## Share of Ge replaced by Si as a means of setting the volume per atom of GeO2 (rutile)

Using VASP and PBEsol, a series of runs was performed on GeO2 (rutile) to locate the share of Ge replaced by Si at which its volume per atom equals 7.93 Å³ within 0.08 Å³. Runs can be carried out at 0, 25, 50, 75 and 100 % and at no other settings.

The value obtained at 0 %, the starting point, is 9.43 Å³.

The value from the first run, taken at an end of the range, was too high. Since the search cannot go further in that direction, it proceeds to 50 %, where the value is 8.63 Å³.

A straight line through the last two runs reaches the target at about 94 %. The nearest available setting, 100 %, gives 7.87 Å³.

This agrees with the target of 7.93 Å³ within the tolerance, and the search ends after three runs.

For reference, the runs are summarised below in the order of their execution.

| share replaced (%) | volume per atom (Å³) |
|---|---|
| 0 | 9.43 |
| 50 | 8.63 |
| 100 | 7.87 |